The question is which of 12 crystals that contain silicon reaches a minimum direct gap of 4.07 eV, within 0.10 eV. We answer it by calculating one candidate after the other with r2SCAN in GPAW. The volume per atom of each candidate is known from earlier calculations and is listed below.

```
candidate             volume per atom (Å³)
Si11Sn (Pmm2)                         21.2
Si3Ge2Sn (P3m1)                       23.3
MoSi2 (P6_422)                        13.4
HfSi3O8 (C2/m)                         8.9
RuSi (zinc blende)                    18.4
OsSi (P2_13)                          13.5
Li2CdSiS4 (I-42m)                     20.6
VCoSi (half-Heusler)                  13.1
CdAu2SiS4 (I-42m)                     22.0
NbAlSi2O8 (I-4m2)                      9.7
Si3SnC2 (P321)                        14.7
CrSi2 (P6_422)                        11.6
```

Among crystals that contain silicon, a larger volume per atom has mostly gone together with a smaller minimum direct gap in earlier results, and this guides our choice.

Starting with Li2CdSiS4, we obtain 3.34 eV. Since we are below the target, we choose a crystal with a smaller volume per atom. RuSi, at 18.4 Å³, gives 0.43 eV. The result for RuSi moved away from the target, against the rule of thumb, so the volume per atom is not all that counts. We continue the search. Since we are below the target, we choose a crystal with a smaller volume per atom. HfSi3O8, at 8.9 Å³, gives 4.09 eV. This crystal meets the requirement, which completes the search.